Among 9 crystals that contain indium, one with an effective electron mass of 0.179 mₑ, within 0.008 mₑ, was sought. Each candidate was calculated in turn with RPBE in SIESTA 5.4.2. Before these calculations, all structures were relaxed with PBE. Before the search, the minimum direct gap of each candidate was already known from earlier calculations:

```
candidate    structure  minimum direct gap (eV)
Al2In5N7          R-3m                     0.65
In5AsP4           Imm2                     0.47
YAl2In2N5           Cm                     1.49
GaIn3O6             R3                     1.33
Al2Ga2InSb5         Cm                     0.35
Al3GaIn2N6        P31m                     1.57
YSc4Al2InN8         Cm                     2.48
Al2GaIn3N6        P3m1                     0.53
InGaZnO4           R3m                     1.33
```

Candidates were chosen using a trend seen in earlier results for crystals that contain indium, where a larger minimum direct gap mostly came with a larger effective electron mass.

The first calculation, for Al2In5N7, gave an effective electron mass of 0.132 mₑ. Being too low, this pointed to a crystal with a larger minimum direct gap. The choice was GaIn3O6, with 1.33 eV, and it gave 0.153 mₑ. This was too low, so a crystal with a larger minimum direct gap came next: Al3GaIn2N6, with a minimum direct gap of 1.57 eV. It gave 0.182 mₑ. The search ended here, since this crystal was the one being looked for.